# A crystal among crystals of space group P-4 with the target formation energy

I went looking among 11 crystals of space group P-4 for one with a formation energy of -0.3550 eV/atom (tolerance 0.0500 eV/atom), running UPET with PET-MAD-S 1.6 on one candidate after another. The mean atomic mass is already known for every candidate, and I list it below.

| candidate | mean atomic mass (u) |
|---|---|
| NaLi3Ga4S8 | 36.2 |
| AlGa3As4N8 | 40.5 |
| Pd8PI | 100.9 |
| TlCuSeS | 94.7 |
| Sc4AlGa3N8 | 33.0 |
| MgGeSbAs | 73.4 |
| AlGa3In4N8 | 50.5 |
| CuBSeS | 46.3 |
| CdPbAsP | 106.4 |
| ZnCu2SnSe2S2 | 66.7 |
| InCuSeS | 72.3 |

From what we already know about crystals of space group P-4, a higher formation energy usually comes with a higher mean atomic mass. That guided the next pick.

The first crystal I calculated was NaLi3Ga4S8, which gave -1.1896 eV/atom.

As the last result was too low, the search moved to a higher mean atomic mass and took TlCuSeS (94.7 u), giving -0.3290 eV/atom.

That makes this the crystal I was after, matching -0.3550 eV/atom closely enough.